# Finding the thickness of a film with (11-20) faces that gives Mg4Se3S (P-6m2) the wanted minimum direct gap

We looked for the thickness of a film with (11-20) faces at which the minimum direct gap of Mg4Se3S (P-6m2) comes to 2.924 eV, give or take 0.010 eV. All runs were done with r2SCAN in the unnamed code. Keep in mind that results exist only at 4.5, 6.7, 8.9 and 11.1 Å.

At 11.1 Å, the first result is 2.858 eV. At the end of the range, the first run gave a value that is too low. That leaves settings on one side only. Next is 6.7 Å, which gives 2.955 eV.

The runs at 6.7 Å and 11.1 Å fall on either side of the target, so we pick 8.9 Å between them. The result is 2.918 eV. It is within the tolerance, so the search is done after three runs.